## Searching crystals of four elements for a target elastic constant C12

The aim was to find, among 9 crystals of four elements, a crystal with an elastic constant C12 of 15 GPa within 3 GPa. Calculations used AM05 in VASP, one candidate after another. For each candidate, the volume per atom is known from earlier calculations, as shown in the following table.

| candidate | structure | volume per atom (Å³) |
|---|---|---|
| Mg2AlCuSe4 | I-42m | 23.8 |
| Mg2ZrTiO6 | P4/mmm | 12.3 |
| GaInCu2O4 | P-3m1 | 12.3 |
| Sr2TiPbO6 | P4/mmm | 13.7 |
| Cs2YAgI6 | Fm-3m | 43.3 |
| ZnWPb2O6 | Fm-3m | 12.6 |
| Ca3Ag3AsP2 | P-62m | 19.7 |
| ScGaCu2O4 | P-3m1 | 11.8 |
| Cd2PbSe2S | P-3m1 | 23.5 |

The choice of candidates followed a trend from earlier results for crystals of four elements. In these, the elastic constant C12 mostly falls as the volume per atom rises.

Sr2TiPbO6 was calculated first. It gives 79 GPa.

To lower the result, we chose Mg2AlCuSe4, whose volume per atom is larger (23.8 Å³). This gives 47 GPa.

The value is too high. The next candidate, Cs2YAgI6, has a larger volume per atom of 43.3 Å³ and gives 15 GPa.

The result lies within the tolerance. This crystal is the one sought for a target of 15 GPa, found after three runs.